Runs with PBE+D3 in CP2K were carried out on Cd3Te2Se (P3m1) to find the pressure that gives a minimum direct gap of 0.35 eV, within 0.01 eV. Calculations can be carried out only at the following settings: 0, 1.5, 3, 4.5 and 6 GPa.

A first run was made at 0 GPa, giving 0.29 eV. The first run was made at an end of the available range, and the value obtained was too low. Only settings on one side therefore remain, and 3 GPa is used next. A value of 0.40 eV is obtained. According to a straight line through the last two points, the target lies at about 1.6 GPa. A run at the nearest setting, 1.5 GPa, yielded 0.35 eV. A value of 0.35 eV, obtained at 1.5 GPa, meets the target of 0.35 eV, so no further runs were needed after three runs.

A summary of all runs is given below, arranged in the order of their execution.

\begin{tabular}{lr}
\hline
pressure (GPa) & minimum direct gap (eV) \\
\hline
0 & 0.29 \\
3 & 0.40 \\
1.5 & 0.35 \\
\hline
\end{tabular}